The aim is to find, among 11 crystals that contain lead, one with a minimum direct gap of 1.684 eV (tolerance 0.100 eV). Candidates are calculated one by one using LDA in SIESTA 5.4.2. The crystal structures had been relaxed beforehand with PBE, not with the method used for these calculations. Known values of mean atomic mass for all candidates:

```json
[
  {"candidate": "MgGe2PbN4", "structure": "Cm", "mean atomic mass (u)": 54},
  {"candidate": "Rb2SrPbBr6", "structure": "P2_1/c", "mean atomic mass (u)": 95},
  {"candidate": "PbCO3", "structure": "Pnma", "mean atomic mass (u)": 53},
  {"candidate": "CaSn2PbO6", "structure": "P4/mmm", "mean atomic mass (u)": 58},
  {"candidate": "Li2MgPbP2O8", "structure": "P-3", "mean atomic mass (u)": 31},
  {"candidate": "Cs2GePbBr6", "structure": "P4/mmm", "mean atomic mass (u)": 103},
  {"candidate": "SrZr2PbO6", "structure": "P4mm", "mean atomic mass (u)": 57},
  {"candidate": "Sr2HfPbO6", "structure": "P4/mmm", "mean atomic mass (u)": 66},
  {"candidate": "Nb2Pb2O7", "structure": "Fd-3m", "mean atomic mass (u)": 65},
  {"candidate": "HgSnPb4Te6", "structure": "P-3m1", "mean atomic mass (u)": 159},
  {"candidate": "ZrHfPb2O6", "structure": "P4/mmm", "mean atomic mass (u)": 78}
]
```

The choice was guided by earlier results for crystals that contain lead: where the mean atomic mass is higher, the minimum direct gap is mostly smaller.

First candidate: Sr2HfPbO6, 0.774 eV.

Too low. Moving to a lower mean atomic mass, the search takes PbCO3, at 53 u, which returns 3.102 eV.

Taking the last two results as points on a straight line places the target at a mean atomic mass near 61 u. With 58 u, CaSn2PbO6 is the nearest remaining candidate. It gives 1.627 eV.

That matches 1.684 eV closely enough, so the search stops after three runs.